Finding the pressure at which GeSn4Te4Se (R3m) reaches a target lattice parameter a

At which pressure does the lattice parameter a of GeSn4Te4Se (R3m) come to 4.37 Å, within 0.01 Å? This is determined with PBE in VASP. Computations were restricted to 0, 1.5, 3 and 4.5 GPa.

We start at 0 GPa, which gives 4.41 Å.

The result is too high. It is known that pressure usually shortens the lattice parameters, which points to 1.5 GPa. The run at 1.5 GPa gives 4.37 Å. This lies within tolerance, so the search stops after two runs.